**How the volume per atom of Hf2Sn2Pb3C3 (R3m) depends on pressure**

The target is a volume per atom of 20.15 Å³ for Hf2Sn2Pb3C3 (R3m), within 0.08 Å³. I varied the pressure and calculated each setting with LDA in the unnamed code. Any run would have to use one of 0, 2, 4 and 6 GPa.

Starting at 0 GPa, I got 20.33 Å³.

The current value is too high. The relevant fact here is that pressure lowers the volume per atom. Following it, the next setting is 2 GPa. That run gives 19.93 Å³. The target of 20.15 Å³ lies between the results for 0 GPa and 2 GPa. These two are neighbouring settings. Neither result is within the tolerance. The closer one is 0 GPa, with 20.33 Å³. A straight line between the two results would reach the target at about 0.9 GPa.